**Search over biaxial strain in the (001) plane for a given mean nearest-neighbour distance of In2WO6 (P4_2/mnm)**

Using UPET with PET-MAD-S 1.6, a series of runs is made to locate the biaxial strain in the (001) plane at which the mean nearest-neighbour distance of In2WO6 (P4_2/mnm) matches 1.9817 Å to within 0.0020 Å. Calculations can be run only at the following settings: -2, -1, 0, +1 and +2 %.

The first run, at 0 %, gives 1.9673 Å. It is known that stretching a crystal usually moves its atoms apart. With the present value too low, the search therefore moves to +1 %, which returns 1.9749 Å. On a linear estimate from the two most recent runs, the target lies near +1.9 %. A run at +2 %, the nearest available setting, gives 1.9814 Å. The result is within tolerance, which concludes the search.